This entry records the search for the pressure at which the lattice parameter a of K3InCl6 (Fm-3m) reaches 10.84 Å, within 0.03 Å. Each run is a PET-MAD-S 1.6 calculation performed in UPET. Calculations are available only at the following settings: 0, 1.5, 3 and 4.5 GPa.

At 1.5 GPa, the initial calculation yields 10.60 Å. So far the result is too low. It is known that pressure usually shortens the lattice parameters. The search therefore moves to 0 GPa, which yields 10.82 Å. The result is within the tolerance, so no further run is needed. In total, two runs were made.